# Picking out one of the crystals that contain tungsten by its density of states near the Fermi level

Here 14 crystals that contain tungsten are screened for a density of states near the Fermi level of 0.44 states/eV per atom, with a tolerance of 0.01 states/eV per atom, by calculating one candidate after the other with LDA in GPAW. The geometries used here come from an earlier relaxation with rev-vdW-DF2.

The table below gives the mean atomic mass of each candidate, which is already available.

| candidate | structure | mean atomic mass (u) |
|---|---|---|
| WSnSe4 | P3m1 | 103.07 |
| TiW2Se3S3 | P3m1 | 83.18 |
| ZrWSnSe6 | P3m1 | 96.40 |
| ReWTe3S | P3m1 | 130.82 |
| Hf2WTe3S3 | Cm | 113.31 |
| WGe2 | I4/mmm | 109.70 |
| VWTe2Se2 | P3m1 | 107.99 |
| PtWSe4 | P2/m | 115.80 |
| ZrWSnTe6 | P3m1 | 128.82 |
| W2O5 | Cmmm | 63.95 |
| TaWSe2S2 | P3m1 | 97.81 |
| ZrWSnS6 | P3m1 | 65.13 |
| HfWTe2Se2 | P-6m2 | 129.25 |
| VWTe3Se | P3m1 | 116.09 |

Since earlier results for crystals that contain tungsten show that a higher mean atomic mass mostly comes with a higher density of states near the Fermi level, that relation is used to decide which candidate to try.

HfWTe2Se2 was calculated first and gives a density of states near the Fermi level of 0.64 states/eV per atom. The result is too high, so a crystal whose mean atomic mass is lower comes next. That is TaWSe2S2 (97.81 u), which gives 0.44 states/eV per atom. This crystal fits the requirement, so no further candidates need to be checked.